# Searching crystals that contain cadmium for a wanted mean nearest-neighbour distance

We search 12 crystals that contain cadmium for a mean nearest-neighbour distance of 2.5406 Å, within 0.0400 Å, calculating one candidate after another with MACE-MPA-0 as implemented in MACE. The mean atomic mass is already known for each candidate and is listed below.

```
candidate              mean atomic mass (u)
MgCd2 (C2/m)                           83.0
Cs2Cd2I5Br (I4/mmm)                   120.5
ZnBe3Cd2Te3Se3 (P31m)                  78.1
MgCd2Cu3O6 (P3m1)                      44.6
CdHgS2 (P3m1)                          94.3
ZnCdSe2 (P-4m2)                        83.9
Cd4Cu4AsP3 (P-43m)                     72.6
Zn6Cd6Te2SeS9 (P31m)                   70.4
MgZnCdTeSe2 (Cmc2_1)                   81.3
CdFe4GeO8 (F-43m)                      38.3
CaZn5CdCo5 (P3m1)                      64.5
CdPt3O6 (Cmmm)                         79.4
```

Looking at earlier results for crystals that contain cadmium, a higher mean atomic mass usually comes with a larger mean nearest-neighbour distance. The search makes use of this.

The first candidate is CdHgS2, with a mean nearest-neighbour distance of 2.5837 Å. With the result above the target, we try ZnCdSe2, whose mean atomic mass of 83.9 u is lower. Its result is 2.5526 Å. That makes it the crystal the search was after, and it ends after two runs.